The question here is what biaxial strain in the (001) plane brings the effective hole mass of Sr2ZrO4 (I4/mmm) to 1.46 mₑ, within 0.01 mₑ. Runs with r2SCAN in VASP are used to find it. Within this data set, results can only be looked up at -4.5, -3, -1.5 and 0 %.

The search starts at 0 %, where the result is 1.52 mₑ.

The first run used a setting at one end of the available range, and its value came out too high. Only settings on one side of it remain, so the next run uses −3 %. It gives 1.46 mₑ. The result is within the tolerance, so the search stops here.